The aim is to find the biaxial strain in the (001) plane at which the mean nearest-neighbour distance of Mg3Hg2Se5 (I-4m2) reaches 2.6072 Å, within 0.0006 Å. This is determined by a series of r2SCAN calculations in VASP 6.6.1. Within this study, a crystal can be evaluated at -0.75, 0, +0.75 and +1.5 % only.

At 0 %, the initial calculation yields 2.6036 Å. So far the value is too low. It is known that stretching a crystal usually moves its atoms apart. The search therefore moves to +1.5 %, and the result is 2.6110 Å. A linear estimate from the last two runs places the target near +0.73 %. The closest setting available is +0.75 %, which yields 2.6073 Å. The result lies within the tolerance, so the search is concluded.